We want to find the biaxial strain in the (100) plane that brings the strain normal to the plane of ScNbPb2O6 (Amm2) to -0.7 %, give or take 0.1 %, using PET-OMAD-S in UPET 0.3.1. Runs can be done at -2, -1, +1 and +2 %, but not at any setting in between or beyond.

The search begins at +2 %, with a result of -1.3 %.

So far the value is too low. Since a crystal that is stretched in a plane usually gets thinner across it, the next setting to try is +1 %, which gives -0.7 %. That is close enough to the target of -0.7 %, so the search ends after two runs.